## Screening crystals that contain tantalum by Young's modulus

Here we search among 9 crystals that contain tantalum for one with a Young's modulus of 228.13 GPa, within 5.00 GPa. Each candidate is calculated in turn with optB88-vdW in CP2K 2026.2. From earlier calculations, the volume per atom of each candidate is already known, and the table below lists these values.

```json
[
  {"candidate": "HfTaC2 (P4/mmm)", "volume per atom (Å³)": 11.752},
  {"candidate": "TaP (rock salt)", "volume per atom (Å³)": 16.308},
  {"candidate": "TaVMo (P3m1)", "volume per atom (Å³)": 15.828},
  {"candidate": "LiTaTe2 (P6_3/mmc)", "volume per atom (Å³)": 23.200},
  {"candidate": "TaSe2 (Pa-3)", "volume per atom (Å³)": 22.034},
  {"candidate": "TaSi (rock salt)", "volume per atom (Å³)": 17.173},
  {"candidate": "TaNb (CsCl type)", "volume per atom (Å³)": 18.102},
  {"candidate": "TaC (zinc blende)", "volume per atom (Å³)": 14.013},
  {"candidate": "TaAs (I4_1md)", "volume per atom (Å³)": 17.804}
]
```

Within crystals that contain tantalum, earlier results show the volumes per atom and Young's moduli mostly moving in opposite directions, with a larger volume per atom usually meaning a lower Young's modulus. This is what guides our choice. Our first choice is TaVMo. Its Young's modulus is 172.97 GPa. The result is below the target, so we pick a crystal with a smaller volume per atom. TaC, at 14.013 Å³, gives 230.12 GPa. This is the crystal we were looking for, and the search ends here.